Among 14 indium-doped crystals, the aim is to find one whose change in volume per atom equals 1.369 % to within 0.100 %. Candidates are calculated one after another with PBEsol in VASP. Earlier calculations give the distance to the site's neighbours of each candidate, listed in the following table.

```json
[
  {"candidate": "KAlSiO4", "crystal structure": "P31c", "defect": "In-doped, cell of 42 atoms", "mean distance to neighbours (Å)": 2.01},
  {"candidate": "MgZnO2", "crystal structure": "C2", "defect": "In-doped, cell of 36 atoms", "mean distance to neighbours (Å)": 2.10},
  {"candidate": "Ni4Pd3SiGe4", "crystal structure": "I4mm", "defect": "In-doped, cell of 24 atoms", "mean distance to neighbours (Å)": 2.71},
  {"candidate": "Mg3Sb2", "crystal structure": "P-3m1", "defect": "In-doped, cell of 30 atoms", "mean distance to neighbours (Å)": 3.03},
  {"candidate": "HfGe5N8", "crystal structure": "I-4", "defect": "In-doped, cell of 28 atoms", "mean distance to neighbours (Å)": 2.13},
  {"candidate": "Ga2AsP", "crystal structure": "R3m", "defect": "In-doped, cell of 32 atoms", "mean distance to neighbours (Å)": 2.55},
  {"candidate": "CdSnF6", "crystal structure": "R-3", "defect": "In-doped, cell of 32 atoms", "mean distance to neighbours (Å)": 2.14},
  {"candidate": "Mg2CdSnSe4", "crystal structure": "P4/mmm", "defect": "In-doped, cell of 32 atoms", "mean distance to neighbours (Å)": 2.83},
  {"candidate": "Ba2TiPbO6", "crystal structure": "Fm-3m", "defect": "In-doped, cell of 40 atoms", "mean distance to neighbours (Å)": 2.17},
  {"candidate": "MgZn3O4", "crystal structure": "P3m1", "defect": "In-doped, cell of 32 atoms", "mean distance to neighbours (Å)": 2.10},
  {"candidate": "MgGa2GeN4", "crystal structure": "Pmm2", "defect": "In-doped, +2% biaxial strain in the (001) plane, cell of 32 atoms", "mean distance to neighbours (Å)": 2.12},
  {"candidate": "Si3GeO8", "crystal structure": "Pmmm", "defect": "In-doped, cell of 48 atoms", "mean distance to neighbours (Å)": 2.05},
  {"candidate": "PtRhO4", "crystal structure": "Cmmm", "defect": "In-doped, cell of 24 atoms", "mean distance to neighbours (Å)": 2.08},
  {"candidate": "MgCdTe2", "crystal structure": "R3m", "defect": "In-doped, −2% biaxial strain in the (0001) plane, cell of 28 atoms", "mean distance to neighbours (Å)": 2.90}
]
```

For indium-doped crystals, earlier results indicate that the distance to the site's neighbours and the change in volume per atom mostly move in opposite directions: a larger distance to the site's neighbours tends to accompany a smaller value of change in volume per atom. The choice of candidates follows this.

Starting with In-doped MgZnO2, the change in volume per atom is found to be 2.472 %.

Too high a value calls for a larger distance to the site's neighbours, so In-doped Ba2TiPbO6 (2.17 Å) follows. It gives -0.202 %.

A straight line through the previous two results reaches the target at a distance to the site's neighbours of about 2.13 Å. Calculating In-doped HfGe5N8, the closest remaining candidate at 2.13 Å, gives 2.671 %.

The result lies above the target. The search therefore moves to In-doped CdSnF6, whose distance to the site's neighbours is larger at 2.14 Å, and obtains 1.413 %.

This is the crystal that was looked for, and the search ends.